**Finding a crystal with a set longitudinal speed of sound among crystals of space group C2/m**

This part of the report searches 10 crystals of space group C2/m for one with a longitudinal speed of sound of 3.20 km/s, within 0.20 km/s, and the longitudinal speed of sound of each candidate is calculated in turn with PET-OMAD-S+D3(BJ) in UPET.

From earlier calculations, the mean nearest-neighbour distance is available for every candidate, as shown in the following table.

```
candidate,mean nearest-neighbour distance (Å)
Cd3Bi2S2Cl8,2.59
Sc5AlN6,2.16
Sc2AlInN4,2.14
Sc4AlInN6,2.16
YSc2InN4,2.25
Sb4Te3Se3,2.86
ScGa2In3N6,2.17
Sc3Ga2N5,2.13
Sc2GaIn3N6,2.20
Mg3Bi2S2Cl8,2.58
```

For crystals of space group C2/m, earlier results indicate that a larger mean nearest-neighbour distance usually goes together with a lower longitudinal speed of sound. This helped in deciding which candidate to try.

1. The search begins with Sc2AlInN4, for which the calculation gives 8.24 km/s.
2. Because the last result is too high, Cd3Bi2S2Cl8 was taken next, as its mean nearest-neighbour distance of 2.59 Å is larger, and the calculation gives 3.26 km/s.

That is within the tolerance, which identifies this crystal as the one being searched for.